Our task is to find the pressure for which the lattice parameter a of MgCd2SnO4 (P4mm) comes to 3.9229 Å, allowing a deviation of 0.0050 Å. The calculations are done with PBE in GPAW. The available settings are 0, 2.5, 5, 7.5 and 10 GPa. Any answer therefore has to be one of these values.

At 0 GPa, the starting point, the calculation yields 4.0100 Å. The result so far is too high. Since pressure usually shortens the lattice parameters, the next setting should lie on the side that corrects this, so we ran 2.5 GPa, which gave 3.9659 Å. Drawing a straight line through the last two results, we expect the target near 4.9 GPa. We take the closest setting we can, 5 GPa, and get 3.9368 Å. We moved in the right direction but stopped short of the target. Going on to 10 GPa gives 3.8950 Å. The last two runs define a straight line, and it meets the target at about 6.7 GPa. Since 7.5 GPa is the nearest setting we can use, we run there and find 3.9140 Å. We were not able to reach the target within the tolerance. It lies between the results for 5 GPa and 7.5 GPa, two neighbouring settings, and no setting exists between them. The best we can report is 7.5 GPa, with 3.9140 Å. A linear estimate places the target of 3.9229 Å at about 6.5 GPa.